The task is to find the pressure at which the lattice parameter a of Cs2TiCu2Se4 (P4_2/mcm) reaches 5.697 Å, within 0.004 Å. This is answered by calculations with PBEsol in GPAW. A run may be performed at each of the settings 0, 0.5, 1, 1.5 and 2 GPa, but at no other setting.

At 1.5 GPa, the first calculation yields 5.714 Å. The result so far is too high, and since pressure usually shortens the lattice parameters, the setting 2 GPa is the appropriate next step. It gives 5.697 Å. The target is thus met within the tolerance, and the search concludes after two runs.